A target density of 13.12 g/cm³ for FeNi2Pt (Pmma), within 0.01 g/cm³, is approached by varying the strain along [100] under uniaxial stress, with each run computed using EAM in LAMMPS. Only the settings -2.4, -1.2, 0, +1.2 and +2.4 % were accessible to the calculations.

The first run, at -2.4 %, gives 13.21 g/cm³. The current value was too high. Given that stretching a crystal usually lowers its density, a run at 0 % was carried out, and 13.12 g/cm³ was found. With this value, the target of 13.12 g/cm³ is reached within the tolerance after two runs, and the search was stopped.